Among 13 crystals of space group Cm, we look for one whose minimum direct gap equals 0.93 eV to within 0.10 eV. The minimum direct gap is calculated with r2SCAN in VASP 6.6.1, one candidate after another. The following table summarises the volume per atom for all candidates, as obtained in earlier calculations.

```
candidate       volume per atom (Å³)
Al3GaIn2Sb3As3                 27.75
Zr2Si2SO7                      12.36
Sc3AlGa3N7                     10.24
Ba4Y2ScSbSe10                  30.33
Ga5As4P                        22.22
Cd5Te3Se2                      32.58
YSc4InN6                       12.23
Al4AsP3                        21.05
Ba4Y2ScGaSe10                  29.63
ZrSn2Pb3O9                     14.14
B6P5N                          10.59
Ga8AsP7                        20.52
ZnCd5S6                        24.36
```

Our choice is guided by earlier results for crystals of space group Cm, in which a larger volume per atom mostly went along with a smaller minimum direct gap.

The search opens with ZnCd5S6, whose calculated minimum direct gap is 1.64 eV. As the last result is too high, we pick Ba4Y2ScSbSe10, whose volume per atom of 30.33 Å³ is larger, and find 1.49 eV. Since the result is too high, Cd5Te3Se2 comes next. Its volume per atom of 32.58 Å³ is larger. The calculation gives 0.96 eV. This crystal thus meets the target of 0.93 eV within the tolerance, and the search is complete after three runs.